### Which of the films with (010) faces that contain nitrogen has the wanted ionisation energy

I looked for an ionisation energy of 3.847 eV, within 0.090 eV, among 10 films with (010) faces that contain nitrogen. Each candidate was calculated in turn, using PBEsol in SIESTA. These are the band gaps from earlier calculations, one per candidate.

| candidate | crystal structure | film | band gap (eV) |
|---|---|---|---|
| Zn2NCl(010) | Pna2_1 | 7.3 Å | 2.5 |
| B4PN3(010) | Cm | 3.9 Å | 0.4 |
| Ge2SiN4(010) | P2_1/m | 6.0 Å | 1.4 |
| Ga3InN4(010) | Cm | 4.9 Å | 0.9 |
| AlAsN2O(010) | Cc | 8.7 Å | 2.1 |
| Sc3AlInN5(010) | Cm | 8.9 Å | 1.5 |
| YScIn2N4(010) | C2/m | 6.7 Å | 0.3 |
| ScAlN2(010) | C2/m | 4.5 Å | 0.3 |
| MgGeN2(010) | Pna2_1 | 16.6 Å | 2.3 |
| Ti2N2O(010) | Cmc2_1 | 12.0 Å | 2.1 |

I chose by band gap. In earlier results for films with (010) faces that contain nitrogen, crystals with a larger band gap mostly have a higher ionisation energy.

The first candidate was AlAsN2O(010). Its ionisation energy came out at 6.343 eV.

Too high. Next was YScIn2N4(010), with a smaller band gap of 0.3 eV. The result was 3.865 eV.

This one fits, so I stopped here.